## The band gap across crystals of space group I4_1md and the search for a desired value

The question is which of 11 crystals of space group I4_1md has a band gap of 3.979 eV, to within 0.100 eV. The band gap is calculated for one candidate at a time with VASP at the r2SCAN level. From earlier work, the mean nearest-neighbour distance is available for each of the candidates, and is collected in the following table.

```
candidate,mean nearest-neighbour distance (Å)
HfSnO4,2.07
SiGeO4,1.79
CaPdTe,2.82
In2TeS2,2.53
TaAlO4,1.91
TaAlS4,2.36
Al2TeS2,2.34
Ga2TeS2,2.35
ZrSnO4,2.07
LaAlPb,2.93
TaAs,2.61
```

In earlier results for crystals of space group I4_1md, the mean nearest-neighbour distances and band gaps have mostly moved in opposite directions, a larger mean nearest-neighbour distance usually meaning a smaller band gap. The selection follows this pattern.

The first candidate is Ga2TeS2, whose band gap comes out at 2.469 eV. To raise the result, a candidate with a smaller mean nearest-neighbour distance is needed, and HfSnO4 (2.07 Å) is calculated next, giving 3.034 eV. This is too low, so a crystal with a smaller mean nearest-neighbour distance is taken next: SiGeO4, whose mean nearest-neighbour distance is 1.79 Å. It gives 3.929 eV. The result agrees with the target of 3.979 eV to within the tolerance, so this crystal is the one required.